# Biaxial strain in the (001) plane and the density of HfGe2 (Cmcm)

r2SCAN calculations in VASP locate the biaxial strain in the (001) plane that gives HfGe2 (Cmcm) a density of 10.088 g/cm³, within 0.010 g/cm³. The available runs cover -1, -0.5, 0, +0.5 and +1 % and no settings in between.

Starting at -1 %, the result is 10.257 g/cm³. The current result is too high, and stretching a crystal usually lowers its density. The search therefore tries 0 % next and obtains 10.120 g/cm³. That moves toward the target but falls short, so we continue to +0.5 % and get 10.048 g/cm³. This search ends without a qualifying setting. The neighbouring settings 0 % and +0.5 % bracket the target of 10.088 g/cm³, and neither falls within the tolerance. The closest result belongs to 0 %, at 10.120 g/cm³. Linear interpolation between the two results gives about +0.22 % for the target.